### Share of Sn replaced by Hf as a means of setting the lattice parameter c of SiGeSn2O8 (Immm)

For SiGeSn2O8 (Immm), we seek the share of Sn replaced by Hf that brings the lattice parameter c to 6.6028 Å, allowing a deviation of 0.0020 Å. The values come from MACE calculations with MACE-MPA-0. Calculations are available at 0, 25, 50, 75 and 100 % and at no other settings.

The search opens with a run at 75 %, which gives 6.5939 Å. With only one value, and that one below the target, the direction of the next step is not yet known. A run at 50 % is therefore added, giving 6.5819 Å. According to a straight line through the two most recent results, the target lies at about 94 %. Since the nearest setting available is 100 %, the next run is made there and gives 6.6041 Å. This lies within the tolerance of the target, and the search ends after three runs.